The mean nearest-neighbour distance of crystals of space group Cm: finding a suitable crystal

The problem is to find which of 9 crystals of space group Cm has a mean nearest-neighbour distance of 2.47 Å, within 0.03 Å. The mean nearest-neighbour distance is calculated with PBEsol in VASP, for one candidate at a time. The mean atomic mass of each candidate is already known and is listed below.

| candidate | mean atomic mass (u) |
|---|---|
| Si4GeSn2PbC4 | 56.47 |
| ScAl2B5P8 | 25.05 |
| AlGa2As3N6 | 39.60 |
| GdGa3O6 | 46.24 |
| YGaN2 | 46.66 |
| WMo2N3 | 69.63 |
| YGaBN3 | 35.24 |
| MgZnCd2Se4 | 78.80 |
| MgNbVO6 | 29.35 |

For crystals of space group Cm, earlier results indicate that the mean nearest-neighbour distance is mostly larger where the mean atomic mass is higher. The choice of candidate is guided accordingly. For Si4GeSn2PbC4, the first candidate, the mean nearest-neighbour distance is found to be 2.06 Å. Too low a value calls for a higher mean atomic mass. The next candidate is MgZnCd2Se4, at 78.80 u, and it yields 2.53 Å. The last two results suggest, on a straight line, a mean atomic mass of about 75.95 u. We therefore calculate WMo2N3, whose mean atomic mass of 69.63 u is the closest remaining, and obtain 2.15 Å. The closest result of the search was 2.53 Å, obtained for MgZnCd2Se4. It does not complete the exercise, however. The rule applied throughout, combined with the results so far, confines the wanted mean atomic mass to the interval from 69.63 u to 78.80 u, and no untried candidate has a value there. After three runs, the search is ended without a crystal being found.